We seek, among 11 crystals that contain zinc, a crystal whose band gap equals 3.355 eV to within 0.090 eV, calculating the band gap of each candidate in turn with VASP using TASK. Structural relaxation preceded the calculations and was performed with HSE06.

The table below gives the mean atomic mass of each candidate, which is known beforehand.

```json
[
  {"candidate": "ZnAlNO (Pmc2_1)", "mean atomic mass (u)": 30.6},
  {"candidate": "ZnAl4As4Se (R3m)", "mean atomic mass (u)": 55.2},
  {"candidate": "Mg4ZnHgAs4 (P3m1)", "mean atomic mass (u)": 66.3},
  {"candidate": "ZnS (P6_3mc)", "mean atomic mass (u)": 48.7},
  {"candidate": "MgZn2P2 (P-3m1)", "mean atomic mass (u)": 43.4},
  {"candidate": "ZnAlAsSe (R3m)", "mean atomic mass (u)": 61.6},
  {"candidate": "MgZnSe2 (R3m)", "mean atomic mass (u)": 61.9},
  {"candidate": "Mg5ZnO6 (P-6m2)", "mean atomic mass (u)": 23.6},
  {"candidate": "ZnAl2SiAs4 (I-42m)", "mean atomic mass (u)": 55.9},
  {"candidate": "ZnCdSi2As4 (I-4)", "mean atomic mass (u)": 66.7},
  {"candidate": "ZnTe (P6_422)", "mean atomic mass (u)": 96.5}
]
```

Among crystals that contain zinc, earlier results indicate that a higher mean atomic mass mostly goes together with a smaller band gap, which served as a guide in selecting the next candidate.

Mg5ZnO6 is taken as the first candidate and yields 4.454 eV. Too high a result leads next to MgZn2P2, whose mean atomic mass of 43.4 u is higher, and the calculation gives 1.657 eV. Drawing a straight line through the two most recent results places the target at a mean atomic mass of roughly 31.4 u, which leads to ZnAlNO (30.6 u) and a result of 3.346 eV. The crystal thus satisfies the requirement, and the search concluded after three runs.